# Finding the strain along [1-100] under uniaxial stress that gives WSe2 (P6_3/mmc) the wanted minimum direct gap

Here the target is a minimum direct gap of 1.48 eV for WSe2 (P6_3/mmc), within 0.01 eV, and the quantity we vary is the strain along [1-100] under uniaxial stress. Calculations are done with PBE+D3(BJ) in GPAW 26.7.0. Keep in mind that calculations are available only at -1.6, -0.8, 0, +0.8 and +1.6 %, so the answer has to be one of these settings.

Starting at -0.8 %, we find 1.61 eV.

This is too high, and one run does not tell us which way to go. A second run at 0 % gives 1.57 eV.

A linear estimate from the last two points puts the target near +1.80 %. We take the closest setting, +1.6 %, and obtain 1.48 eV.

The result lies within the tolerance, and we are done.